One candidate at a time, GFN1-xTB calculations in tblite 0.8.0 give the Debye temperature of 12 crystals that contain arsenic until one reaches 398 K, within 7 K. Known from earlier calculations, the mean nearest-neighbour distance values of the candidates are as follows.

| candidate | structure | mean nearest-neighbour distance (Å) |
|---|---|---|
| Al2AsP | Pmmm | 2.532 |
| Al3In2AsP4 | R3m | 2.418 |
| AlB5As2P4 | Cm | 2.032 |
| AlGa3SbAs3 | R3m | 2.476 |
| Ga5BAs6 | P3m1 | 2.382 |
| Ga3InAs4 | P-4m2 | 2.490 |
| AlGa2As3 | Cc | 2.444 |
| In3TlAs3P | Amm2 | 2.623 |
| GaInAsP | P3m1 | 2.478 |
| Al8As7P | Pmm2 | 2.402 |
| In4AsP3 | Cm | 2.586 |
| Al2AsP | P2_13 | 2.367 |

The choice rests on earlier results for crystals that contain arsenic. There, the Debye temperature is mostly lower where the mean nearest-neighbour distance is larger. Al2AsP (Pmmm) comes first, with a Debye temperature of 380 K. To bring the value up, the next candidate has a smaller mean nearest-neighbour distance: Ga3InAs4 (2.490 Å). It returns 242 K. Mean nearest-neighbour distance pointed one way, but the result for Ga3InAs4 went the other. The rule of thumb has limits. To bring the value up, the next candidate has a smaller mean nearest-neighbour distance: Ga5BAs6 (2.382 Å). It returns 283 K. A straight line through the last two results puts the target at a mean nearest-neighbour distance of about 2.079 Å. Closest among those left is AlB5As2P4 (2.032 Å), which gives 701 K. Too high. A crystal with a larger mean nearest-neighbour distance comes next: Al2AsP (P2_13), at 2.367 Å. It gives 401 K. With this result, the crystal sought is identified.